The aim is to find, among 11 crystals of space group P-6m2, one with an elastic constant C13 of 95 GPa to within 2 GPa. Candidates are calculated one after another using PET-OMat-S in UPET. The following table lists the mean nearest-neighbour distance of each candidate, known from earlier calculations.

\begin{tabular}{lr}
\hline
candidate & mean nearest-neighbour distance (Å) \\
\hline
NbV4MoC6 & 2.13 \\
KMoAsCl2 & 2.60 \\
Cu2AuSn & 2.57 \\
ZrTiInC & 2.43 \\
Al3Rh & 2.61 \\
InAg9Sn2 & 2.94 \\
Ag3Au3Sb2 & 2.98 \\
Cr4AlSnC2 & 2.18 \\
Cr4GaInC2 & 2.17 \\
ScTaSbP & 2.62 \\
Co3NiCu3Hg & 2.51 \\
\hline
\end{tabular}

Previous results show a trend within crystals of space group P-6m2: a larger mean nearest-neighbour distance mostly goes with a lower elastic constant C13. The search uses this to choose. First in line is Cu2AuSn. Its calculated elastic constant C13 is 75 GPa. The value is below the target. Moving to a smaller mean nearest-neighbour distance, the search turns to ZrTiInC (2.43 Å), which gives 51 GPa. The result for ZrTiInC moved away from the target, against the rule of thumb, so the mean nearest-neighbour distance is not all that determines the outcome. The search continues. Since the result falls short of the target, the next candidate is Cr4GaInC2, with a smaller mean nearest-neighbour distance of 2.17 Å. Its result is 93 GPa. With this value inside the tolerance, the search is complete after three runs.